The aim is to find, among 10 crystals that contain sulfur, one whose density is 6.9 g/cm³ within 0.2 g/cm³. Candidates are done one at a time, with r2SCAN in VASP.

The mean atomic mass of each candidate is already known:

\begin{tabular}{lrr}
\hline
candidate & structure & mean atomic mass (u) \\
\hline
Mg3CdS4 & Pm-3m & 39.2 \\
LuScAl2S6 & P2\_1/c & 46.6 \\
V4FeS8 & F-43m & 39.7 \\
CaAu2SiS4 & I222 & 73.8 \\
Mg2CdSe2S & Imm2 & 58.5 \\
InAgS2 & P-4m2 & 71.7 \\
AlGaS2 & I4/mcm & 40.2 \\
Ta3WS8 & Cmmm & 81.9 \\
HgS & P3\_221 & 116.3 \\
LuS & NiAs type & 103.5 \\
\hline
\end{tabular}

For crystals that contain sulfur, earlier results link mean atomic mass and density. A higher mean atomic mass usually comes with a higher density. The next candidate is chosen on this basis.

First comes V4FeS8, with a density of 3.7 g/cm³. This is below the target. A candidate with a higher mean atomic mass is needed, and Ta3WS8 (81.9 u) is chosen. It gives 6.9 g/cm³. This crystal is the one sought. No further candidates need checking.